Matching a wanted elastic constant C44 within crystals that contain strontium

Which of 10 crystals that contain strontium has an elastic constant C44 of 30.37 GPa, within 3.00 GPa? The elastic constant C44 is calculated with PBE in SIESTA, one candidate at a time. The following table lists the formation energy of the candidates. All values come from earlier calculations.

```
candidate           structure  formation energy (eV/atom)
SrLi2Ga2               I4/mmm                     -0.3436
SrTi2SnO6               Fm-3m                     -2.7976
SrLi4Se2Br2            P4/mmm                     -1.5682
Sr4Sb2O                I4/mmm                     -1.7028
Sr4As2O                I4/mmm                     -1.7580
SrMgS2                   R-3m                     -1.8587
SrZnO2                 P4/mmm                     -1.9027
SrZrO3       cubic perovskite                     -3.3526
SrPbO2                 P4/mmm                     -2.0017
SrLi4Te2Br2            P4/mmm                     -1.3605
```

The choice follows a trend seen in earlier results for crystals that contain strontium. Those with a higher formation energy mostly have a lower elastic constant C44.

1. The search begins with SrTi2SnO6, which gives an elastic constant C44 of 104.85 GPa.
2. Since the result is too high, SrLi4Te2Br2 comes next. Its formation energy of -1.3605 eV/atom is higher. The calculation gives 1.44 GPa.
3. A linear estimate from the last two results points to a formation energy near -1.7625 eV/atom. The closest remaining candidate is Sr4As2O (-1.7580 eV/atom). Its result is 29.52 GPa.

This is the crystal that was looked for. The search took three runs.